# Selecting among crystals of four elements by minimum direct gap

We look for a crystal with a minimum direct gap of 4.4 eV, within 0.1 eV, among 13 crystals of four elements. Candidates are calculated one at a time with LDA, using SIESTA 5.4.2.

Earlier calculations give the formation energy of each candidate, as listed below.

```
candidate,structure,formation energy (eV/atom)
Ba2LiBrO6,Fm-3m,-1.9312
AlGa2Sb2As,P3m1,-0.2147
WMoTe3S,Imm2,-0.3084
YSc2GaN4,C2/m,-1.9009
RbNaPb2Br6,P4/mmm,-1.3706
Ca2YTaF12,C222,-4.0658
ZrHfGe2O8,I-4,-2.9735
MgZn3Se2S2,Cm,-0.8633
Sn4TeSeS2,Pm,-0.4663
Cd2SnPb2S5,R3m,-0.6492
NaScZn4N4,P2/m,-0.7636
Ga2B2PN3,Pmm2,-0.3206
Sc2Al3In3N8,Cmm2,-1.3132
```

Among crystals of four elements, a higher formation energy has mostly gone together with a smaller minimum direct gap in earlier results, and the search uses this to choose the next candidate. The first candidate is RbNaPb2Br6, and its minimum direct gap comes out at 1.2 eV. Since the value is too low, the next choice is Ca2YTaF12, with a lower formation energy of -4.0658 eV/atom. The result is 4.4 eV. The result lies within the tolerance, which makes this the crystal the search set out to find.